Sheets that contain tellurium screened for a prescribed electron affinity

An electron affinity of 4.270 eV, within 0.030 eV, is the target of this search among 15 sheets that contain tellurium. For each candidate, the electron affinity is obtained from a separate LDA calculation in GPAW 26.7.0. The geometries are those obtained from an earlier relaxation with PBE+D3(BJ).

The following table lists the band gap of every candidate, as known from earlier calculations.

| candidate | form | band gap (eV) |
|---|---|---|
| Bi2Sb2Te5Se | single layer | 0.77 |
| Bi2Sb4Te9 | 2 layers | 0.43 |
| Sb6Te8S | 2 layers | 0.44 |
| BiSb3Te4Se2 | single layer | 0.63 |
| Sb2TeSe2 | 3 layers | 0.28 |
| SbAsTe2Se | 3 layers | 0.40 |
| BiSbTeSe2 | parallel, Se over Te | 0.47 |
| BiSbTe3 | parallel, Te over Te | 0.55 |
| PtTe2 | turned 180°, Te over Te | 0.34 |
| ZrGeTe4 | 2 layers | 0.39 |
| GaTe | parallel, Te over Te | 1.01 |
| Ga5InTe6 | 2 layers | 1.15 |
| BiSb3Te5Se | single layer | 0.60 |
| Bi2Sb4Te6Se3 | single layer | 0.75 |
| WMoTeSe3 | 2 layers | 1.14 |

The choice of candidates is guided by earlier results for sheets that contain tellurium, in which a larger band gap mostly goes with a smaller electron affinity.

As the first candidate, Bi2Sb4Te9 is calculated, and its electron affinity comes out as 4.388 eV. A larger band gap is sought in the next candidate because the last result lies above the target. This leads to BiSbTe3, with 0.55 eV, which gives 4.618 eV. The calculation of BiSbTe3 does not follow the rule of thumb, as the result moved away from the target. Other factors besides the band gap are thus involved, and the search continues. A larger band gap is sought in the next candidate because the last result lies above the target. This leads to Bi2Sb2Te5Se, with 0.77 eV, which gives 4.447 eV. A linear estimate from the last two results places the target near a band gap of 1.00 eV. The closest remaining candidate is GaTe, at 1.01 eV, which yields 4.269 eV. The search ends here, since this crystal reaches the target of 4.270 eV within the tolerance after four runs.